### Searching crystals that contain copper for a given Debye temperature

Among 15 crystals that contain copper, we look for one with a Debye temperature of 230 K ± 6 K. Candidates are calculated one by one with PET-MAD-S 1.6 in UPET 0.3.1. Table: volume per atom for each candidate, from earlier calculations.

\begin{tabular}{lr}
\hline
candidate & volume per atom (Å³) \\
\hline
Al2CuAgTe4 (P1) & 29.23 \\
NaCuSi (P6\_3/mmc) & 20.47 \\
CdCu2SnTe4 (Aem2) & 30.45 \\
GaCuO2 (R-3m) & 10.91 \\
Al2CuAgTe4 (Aem2) & 29.20 \\
Cu3Pt (Cu3Au type) & 12.51 \\
GaCuSeS (P-4) & 20.19 \\
CuAg2Sn (Pmn2\_1) & 17.25 \\
TaCu5 (P6\_322) & 12.68 \\
InCu2Au (P-3m1) & 16.15 \\
Sc4Cu4Se7S (Imm2) & 23.73 \\
NbCu2Pt (P4/mmm) & 14.38 \\
ZnCu3SiSn3P8 (C2) & 20.56 \\
GaCuSe2 (P-4m2) & 21.84 \\
Cu3AuSn4 (Pmma) & 19.88 \\
\hline
\end{tabular}

For crystals that contain copper, a larger volume per atom has mostly gone with a lower Debye temperature in earlier results, and the choice follows this.

1. InCu2Au is calculated first and gives 197 K.
2. To raise the result, the next crystal has a smaller volume per atom: NbCu2Pt, 14.38 Å³, giving 228 K.

This is the crystal sought, and the search stops here after two runs.